Search for the biaxial strain in the (001) plane at which Mn3Al (I4/mmm) reaches a set mean nearest-neighbour distance

The question is at which biaxial strain in the (001) plane the mean nearest-neighbour distance of Mn3Al (I4/mmm) reaches 2.536 Å, within 0.001 Å. I answer it with PBEsol calculations in Quantum ESPRESSO 7.5. The set of settings I can compute is fixed to -2, -1, 0, +1 and +2 %, and no other setting can be checked.

I start at 0 %. The result is 2.532 Å. The value is below the target, and one run does not show the direction. A second run at +1 % gives 2.526 Å. Drawing a straight line through the last two runs puts the target at roughly -0.7 %. I take -1 %, the nearest available, and get 2.536 Å. This is close enough to 2.536 Å, so no further run is needed.